The search covers 11 crystals that contain calcium, with a target formation energy of -1.587 eV/atom and a tolerance of 0.090 eV/atom. The formation energy of one candidate at a time is calculated with SevenNet-l3i5 in SevenNet. Previously calculated values of volume per atom are as follows.

```
candidate           volume per atom (Å³)
Ca2ZrTiO6 (P4/mmm)                13.086
Ca2Ti2O5 (P4/mmm)                 12.334
CaCu2O2 (I4_1/amd)                13.495
CaGaN (P4/nmm)                    16.302
SrCaSn2O6 (Fm-3m)                 13.671
CaPbSb4O12 (P-31m)                14.586
SrCaZr2O6 (Pmm2)                  14.865
CaZrNi2Sb2 (R3m)                  20.664
Ca3ZnO4 (Pm-3m)                   13.222
CaZr2SnS6 (P4/mmm)                24.734
SrCaPb2O6 (P4/mmm)                15.594
```

In earlier results for crystals that contain calcium, the formation energy is mostly higher when the volume per atom is larger. This relation is used to select the next candidate.

First, SrCaZr2O6 is calculated. Its formation energy is -3.165 eV/atom.

The result is too low. The next candidate, CaZrNi2Sb2, has a larger volume per atom (20.664 Å³) and gives -0.741 eV/atom.

This is above the target, so the next candidate has a smaller volume per atom: CaGaN, with a volume per atom of 16.302 Å³. It gives -0.746 eV/atom.

Too high. Moving to a smaller volume per atom, the next candidate is SrCaPb2O6 (15.594 Å³), with a result of -1.535 eV/atom.

This crystal therefore meets the criterion, and the search stops after four runs.